### Na2La2Ti3O10 (I4/mmm): setting the mean nearest-neighbour distance by pressure

The task is to find the pressure at which the mean nearest-neighbour distance of Na2La2Ti3O10 (I4/mmm) reaches 1.9736 Å, within 0.0030 Å. We answer this with PBEsol calculations in VASP. You can pick from 0, 2, 4 and 8 GPa, and no other settings are possible for the runs.

The first setting is 0 GPa, which gives 2.0003 Å. The result so far is too high. Since pressure usually brings the atoms closer together, the next run uses 4 GPa, which gives 1.9828 Å. From the last two runs, a linear estimate puts the target at roughly 6.1 GPa. We run at 8 GPa, as close as we can get, and obtain 1.9680 Å. The search ends without a match. The results for 4 GPa and 8 GPa, which sit next to each other, bracket the target of 1.9736 Å, yet both miss it by more than the tolerance. 8 GPa is closer, at 1.9680 Å, and a linear estimate puts the target at about 6.5 GPa.